### Determination of the thickness of a hydrogen-capped film with (100) faces at which Si3Sn (P2/m) attains a prescribed minimum direct gap

Calculations with r2SCAN, performed in GPAW 26.7.0, are used to find the thickness of a hydrogen-capped film with (100) faces that brings the minimum direct gap of Si3Sn (P2/m) to 1.56 eV within 0.05 eV. Runs are possible at 5.7, 11.4, 17.1 and 22.8 Å only, and no other settings were considered.

A first run at 17.1 Å gives 0.61 eV. The result falls short of the target. The direction of change cannot be inferred from one run alone, so a second run is made at 5.7 Å. It gives 1.53 eV. The search ends at 5.7 Å, which gives 1.53 eV and thus meets the target after two runs.